Setting the lattice parameter a of InTlCo4 (P-6m2) with the pressure: a worked example

Which pressure gives InTlCo4 (P-6m2) a lattice parameter a of 4.2541 Å? We accept any result within 0.0020 Å. To find out, we run LDA calculations in GPAW 26.7.0. Only the following settings can be chosen for a run: 0, 2, 4 and 6 GPa.

First we try 0 GPa. We obtain 4.2698 Å.

The current value is too high. Here the physics helps, since pressure usually shortens the lattice parameters. The next setting is therefore 4 GPa. It gives 4.2392 Å.

Draw a straight line through the last two runs. It reaches the target at about 2.1 GPa. The nearest available setting is 2 GPa, which gives 4.2541 Å.

We have hit the target within the tolerance. The search is over.